The goal is the pressure that brings the minimum direct gap of Al3In3Sb3As2P (Cm) to 0.651 eV, within 0.004 eV. We calculate with mBJ in VASP. All structures use geometries that PBEsol relaxed beforehand. For this question, the data set offers runs at 0, 0.5, 1, 1.5 and 2 GPa and nowhere else.

Starting at 0 GPa, the calculation gives 0.622 eV. A value that is too low at the outermost setting leaves only one direction open. The search therefore tries 0.5 GPa next and obtains 0.652 eV. The target, 0.651 eV, is reached within the tolerance, and the search stops.